This page tracks a search for the biaxial strain in the plane normal to [001] that brings the shortest interatomic distance of WTe2 (P4_2/mnm) to 2.667 Å within 0.004 Å, with each run done in the unnamed plane-wave code at the PBEsol level. Only the settings -4.04, -2.39, 0, +0.56, +2.01 and +2.54 % are available for runs, so the search is limited to these.

Starting from 0 %, the result is 2.658 Å. Our current value is too low. Physics points the way here: stretching a crystal usually moves its atoms apart. Following that, we moved to +2.01 % and obtained 2.690 Å. A straight line through the last two runs reaches the target at about +0.57 %. The nearest available setting is +0.56 %, and it gives 2.667 Å. That is close enough to the target of 2.667 Å, and no further runs are needed.